Target density within crystals that contain cobalt

This entry searches 9 crystals that contain cobalt for a density of 4.825 g/cm³. A deviation of 0.200 g/cm³ is accepted. Each candidate is calculated in turn with revPBE in SIESTA 5.4.2. The candidates and their known mean atomic masses are listed below.

```
candidate          mean atomic mass (u)
Co2Pt2Si3Ge (Pm)                     83
CoNiSiGe (P2_1/m)                    55
BaCo2AsPO8 (R3)                      38
CoCu2 (P-3m1)                        62
LaCo2Ge2 (I4/mmm)                    80
TiCo4Mo (F-43m)                      63
CoNi7Si4 (P-3m1)                     49
Co3IrSi4 (R3)                        60
CoSi2 (fluorite)                     38
```

The choice of candidate follows a rule for crystals that contain cobalt. In earlier results, a higher mean atomic mass mostly came with a higher density.

For TiCo4Mo, the first candidate, the density is 8.556 g/cm³. This is above the target. The next candidate should have a lower mean atomic mass. The choice is CoSi2 (38 u), which gives 4.882 g/cm³. This is the crystal sought. The search stops after two runs.